# Adjusting biaxial strain in the (001) plane to reach a target density in BaSrZr2O6 (P4/mmm)

At which biaxial strain in the (001) plane does the density of BaSrZr2O6 (P4/mmm) reach 5.750 g/cm³, within 0.010 g/cm³? Calculations with PET-MAD-S 1.6 in UPET 0.3.1 answer the question. Calculations are available only at -1.5, -0.75, 0, +0.75 and +1.5 %.

The first run, at -1.5 %, gives 5.887 g/cm³.

So far the value is too high. It is known that stretching a crystal usually lowers its density, and this points to 0 % as the next setting. The calculation there gives 5.752 g/cm³.

Since the value is now within the tolerance, no further runs are needed. The search took two runs in all.